The question is which biaxial strain in the (001) plane gives In4SbAsP2 (P-4m2) a strain normal to the plane of −0.97 %, allowing 0.20 %. It is settled by PBE+D3(BJ) calculations in CP2K. Runs exist for -1.5, -0.75, +0.75 and +1.5 % only.

At +1.5 %, the starting point, the result is −1.72 %. At this point the value is too low. From physics, a crystal that is stretched in a plane usually gets thinner across it, so −0.75 % comes next, with a result of 0.84 %.

The last two runs, joined by a straight line, point to roughly +0.84 %. +0.75 % is the closest setting available and yields −0.85 %. That result meets the target of −0.97 % within the tolerance, so no further runs are needed.